This search looks for the strain along [100] under uniaxial stress that gives MgZn3O4 (Pmm2) a volume per atom of 12.39 Å³, within 0.01 Å³. Each run is a calculation with PBE in VASP 6.6.1. Runs were possible at a fixed set of values, namely -1.6, -0.8, 0, +0.8 and +1.6 %.

The search begins at 0 %, which gives 12.33 Å³. So far the value is too low. Physics tells us that stretching a crystal usually gives it more volume. That points the search toward +0.8 %. The run there gives 12.36 Å³. A linear estimate from the last two runs puts the target near +1.60 %. We run at +1.6 %, the nearest setting. The result is 12.38 Å³. That counts as a match for 12.39 Å³. The search stops after three runs.